The question for this entry: at which share of As replaced by P does the mean nearest-neighbour distance of ScAs (rock salt) reach 2.71 Å, within 0.01 Å? We answer it with PET-OMAD-S calculations in UPET. Only 0, 25, 50, 75 and 100 % are available as settings for a run.

A first calculation at 25 % yields 2.69 Å. Too low, but one point says nothing about the direction. A second run at 50 % gives 2.67 Å. We moved in the wrong direction. The next run is at 0 %, on the other side, and gives 2.71 Å. This is within the tolerance, and the search is complete after three runs.